Using SevenNet-0 in SevenNet, we look for the biaxial strain in the (0001) plane at which Sc4InN5 (R-3m) reaches an in-plane stress of -5.60 GPa, allowing a deviation of 0.60 GPa. The calculations can only be run at the following settings: -1.6, -0.8, +0.8 and +1.6 %.

The first run, at +0.8 %, gives 2.86 GPa. As more stretching needs more tensile stress, and the present value is too high, the search moves towards -0.8 %. With this setting we obtain -2.94 GPa. From a straight line through the two latest points, the target should lie near -1.53 %. The closest setting available, -1.6 %, yields -5.90 GPa. This result is close enough to the target of -5.60 GPa, and the search stops after three runs.